## Matching a set transverse speed of sound within crystals that contain calcium

To find which of 14 crystals that contain calcium reaches a transverse speed of sound of 2.17 km/s within 0.07 km/s, the transverse speed of sound is calculated for one candidate after another with PET-OMat-S in UPET.

Earlier calculations give the volume per atom of each candidate:

```
candidate                   volume per atom (Å³)
Ca2CoWO6 (Fm-3m)                          12.373
SrCaS2 (P4/mmm)                           25.711
CaMg3H8 (Immm)                            11.506
Ca2ZnPt (Amm2)                            24.760
Ca4Te3Se (Pm-3m)                          31.324
CaCdPCl (Pmm2)                            24.301
Ca2TiCoO6 (P4/mmm)                        11.059
Na3CaYS4 (P-43m)                          27.531
Ca2PCl (R-3m)                             25.850
Ba2SrCaLi4Bi4 (C2/m)                      30.806
CsCaCl3 (cubic perovskite)                32.700
Ca3SiTe (P-6m2)                           30.500
CaLaSn5Pb (Pmmm)                          28.112
SrCaAsCl (Pmmm)                           28.991
```

Among crystals that contain calcium, a larger volume per atom mostly goes with a lower transverse speed of sound, according to earlier results. The search uses this.

First calculated: Ca2TiCoO6, at 4.53 km/s. To bring the value down, CsCaCl3 is taken next, with a larger volume per atom of 32.700 Å³. It gives 2.17 km/s. The target value 2.17 km/s is met by this crystal, and the search stops.